Search over biaxial strain in the (001) plane for a chosen mean nearest-neighbour distance of AlGa2As2P (Imm2)

The aim was to find the biaxial strain in the (001) plane at which the mean nearest-neighbour distance of AlGa2As2P (Imm2) reached 2.4275 Å, within 0.0009 Å. Calculations with PBE in Quantum ESPRESSO were used. Runs were possible only at -1, -0.5, 0, +0.5 and +1 %.

The search started at -0.5 %, which gave 2.4183 Å.

The last value came out too low. As stretching a crystal usually moves its atoms apart, the appropriate side was clear, and +0.5 % produced 2.4273 Å.

This was within the tolerance, and the search for 2.4275 Å ended after two runs.